The shear strain between [001] and [110] at which GeO2 (rutile) reaches a given mean nearest-neighbour distance

To find the shear strain between [001] and [110] at which GeO2 (rutile) has a mean nearest-neighbour distance of 1.869 Å (within 0.001 Å), calculations were run with r2SCAN using the unnamed code. The settings covered by the runs are 0, +2.25, +4.5 and +6.75 %. No other settings can be checked with this data.

The first run, at +6.75 %, gives 1.854 Å.

The first run used a setting at one end of the available range, and its value came out too low. Only settings on one side of it remain, so the next run uses +2.25 %. It gives 1.869 Å. This is within the tolerance, and the search ends after two runs.